The question is this. At what biaxial strain in the (0001) plane does the Poisson's ratio of GaBAs2 (R3m) reach 0.222, within 0.002? We answer it with PBEsol calculations in Quantum ESPRESSO 7.5. Bear in mind that the runs are limited to -2.25, -1.5, -0.75 and 0 %.

To begin, we take -1.5 %. This yields 0.243. The value is above the target. To find out which way to move, we add a run at -0.75 %. This gives 0.223. The target is met, so the search finishes.